## Matching a chosen effective hole mass within crystals that contain silicon

Which of these 13 crystals that contain silicon comes to an effective hole mass of 1.22 mₑ within 0.07 mₑ? Candidates are taken one at a time, with PBEsol calculations in VASP 6.6.1.

Earlier calculations give the following values of band gap for the candidates.

```
candidate       structure  band gap (eV)
TiSiS4           I4_1/amd           0.83
Ca2SiO4            I4/mmm           4.26
Ti2Pt2SiGe            R3m           0.89
ZnAg2SiS4          Pmn2_1           1.34
MgCuAgSiSe4           I-4           0.67
Ca3SiS               Imma           0.60
ZrSiN2O                Cm           2.78
La3AgSiS7            P6_3           1.80
HfSi2Ge3Sn2O16       Pmm2           1.78
Zn2SiO4             I-42d           2.71
SiO2             P4_32_12           5.55
BaSr3Si4N8             Cm           2.65
NbAlSiGeO8          I-4m2           3.34
```

For crystals that contain silicon, earlier data show a larger effective hole mass mostly accompanying a larger band gap. That trend informs which candidate comes next.

We begin with NbAlSiGeO8. Its effective hole mass is calculated as 2.38 mₑ. As the result is above the target, the next candidate should have a smaller band gap. TiSiS4, at 0.83 eV, comes out at 0.98 mₑ. Linear estimate from the last two results: a band gap of about 1.26 eV. The closest remaining candidate is ZnAg2SiS4, at 1.34 eV, which gives 1.08 mₑ. On a straight line through the last two results, the target would lie at a band gap of roughly 2.05 eV. Among the remaining candidates La3AgSiS7 comes closest, with 1.80 eV. It gives 1.17 mₑ. That matches the target of 1.22 mₑ. Search closed after four runs.